For PbS (rock salt), we search for the pressure that gives a density of 7.1 g/cm³ within 0.1 g/cm³. The runs use LAK in VASP. Calculations are available only at 0, 1.5, 3 and 4.5 GPa.

The first run, at 1.5 GPa, gives 7.3 g/cm³. Because pressure raises the density, a result that is too high points to 0 GPa. That setting gives 7.1 g/cm³. This is within the tolerance of the target, so the search stops.